Finding the pressure at which BaSrTi2O6 (P4/mmm) reaches a chosen volume per atom

For BaSrTi2O6 (P4/mmm), the question is what pressure gives a volume per atom of 11.95 Å³, within 0.04 Å³. Runs at different settings were calculated in UPET 0.3.1 with PET-MAD-S 1.6. Calculations can only be carried out at the following settings: 0, 3, 6 and 12 GPa.

The search starts at 0 GPa, where the result is 12.33 Å³. Because pressure lowers the volume per atom, and the value at this point is too high, it makes sense to move to 6 GPa. This run gave 11.93 Å³.

The result is within the tolerance, so the search is complete after two runs. If the runs are interpolated, the setting for exactly 11.95 Å³ comes out as about 5.70 GPa.